The question was which thickness of a film with (10-10) faces brings the mean nearest-neighbour distance of Al6Cu2Ru (P-3m1) to 2.463 Å, give or take 0.002 Å. I answered it with PBE runs in GPAW 26.7.0. Keep in mind that the settings are limited to 3.5, 7.1, 10.6 and 14.1 Å.

First I tried 3.5 Å. The result was 2.437 Å. Since the first setting sits at the edge of the range and fell short, only one direction is open. I ran 7.1 Å next. The result is 2.462 Å. This lies within the tolerance of the target. The search took two runs.